This section reports on a search for the biaxial strain in the (001) plane at which GaIn3TeSe3 (Pm) attains a density of 5.50 g/cm³, with a tolerance of 0.01 g/cm³. All runs use PBE+D3(BJ) in VASP 6.6.1. Calculations can be carried out only at the following settings: -2.25, -1.5, -0.75 and 0 %.

The initial run was made at -0.75 % and produced 5.55 g/cm³.

Because stretching a crystal usually lowers its density, a value that is too high indicates which side of the range to pursue. The run at 0 % was chosen on that basis and yields 5.50 g/cm³. The search is therefore complete, having required two runs in total.